### Tuning the in-plane stress of ZrTiGe (Cmcm) by biaxial strain in the (001) plane

The aim is to find the biaxial strain in the (001) plane at which ZrTiGe (Cmcm) has an in-plane stress of 3.20 GPa, to within 0.60 GPa. The runs use PBEsol in VASP 6.6.1. Only the settings -2.4, -1.2, +1.2 and +2.4 % are available, so the search is limited to these values.

The first run, at +2.4 %, gives 5.78 GPa.

The current value is too high. From physics, more stretching needs more tensile stress. That points us to +1.2 %, and the run gives 3.04 GPa.

The result matches the target within the tolerance, so we stop here.